### Control of the band gap of Ge4PbO9 (C2) by strain along [100] under uniaxial stress

Calculations with HSE06 in VASP were used to find the strain along [100] under uniaxial stress at which Ge4PbO9 (C2) has a band gap of 5.329 eV, within 0.004 eV. Structural relaxation was carried out earlier with a separate method, r2SCAN. Runs can be performed at 0, +1.2, +2.4 and +3.6 %, and at no other setting.

At +3.6 %, the first calculation gave 5.247 eV. At the end of the range, the first run fell short of the target. This leaves only settings on one side as candidates. We therefore turn to +2.4 %. It gives 5.273 eV.

From the last two runs, a linear estimate puts the target at about −0.2 %. The run at the nearest setting, 0 %, yielded 5.331 eV. This meets the tolerance. In total, the search required three runs.

The following table summarizes every run in the sequence in which it was carried out.

```
strain (%)  band gap (eV)
3.6                 5.247
2.4                 5.273
0                   5.331
```